From a set of 13 crystals that contain oxygen, a crystal with a band gap of 2.04 eV, within 0.10 eV, is to be found. For this, PBEsol+D3(BJ) calculations in GPAW 26.7.0 are carried out on one candidate after another. All calculations used structures that had previously been relaxed with r2SCAN. For all candidates, the mean atomic mass is available beforehand, as listed below.

```
candidate     structure  mean atomic mass (u)
ZnIn2SnO6            R3                  51.0
TlCuO            P4_322                  94.6
MgZnGa4O8         F-43m                  35.5
ZnGe2O3            C2/m                  43.1
As2SeO2          I4/mmm                  52.2
AlInO3             C2/m                  38.0
KLaSn2O6         P4/mmm                  51.1
GeO2               Pbcn                  34.9
Cu5Ag3O4             C2                  58.8
NaAgO            P4/mmm                  49.0
Ba4ZnCu2HgO8     I4/mmm                  66.9
ZnBeO2            I-42d                  26.6
MgO            P4_2/mnm                  20.2
```

Earlier results for crystals that contain oxygen show that those with a higher mean atomic mass mostly have a smaller band gap. This guides the choice of candidates.

1. Beginning with TlCuO, the calculation yields a band gap of 0.41 eV.
2. This is below the target, so a crystal with a lower mean atomic mass is taken next. The choice is Ba4ZnCu2HgO8, whose mean atomic mass is 66.9 u, and it gives 0.00 eV.
3. Contrary to the rule of thumb, the calculation for Ba4ZnCu2HgO8 moved the result away from the target. The mean atomic mass is thus not all that matters, and further candidates are examined. To bring the result up, a candidate with a lower mean atomic mass is needed. The next calculation is for GeO2, with a mean atomic mass of 34.9 u, and gives 2.03 eV.

This satisfies the tolerance, so the crystal is the one sought. The search required three runs in total.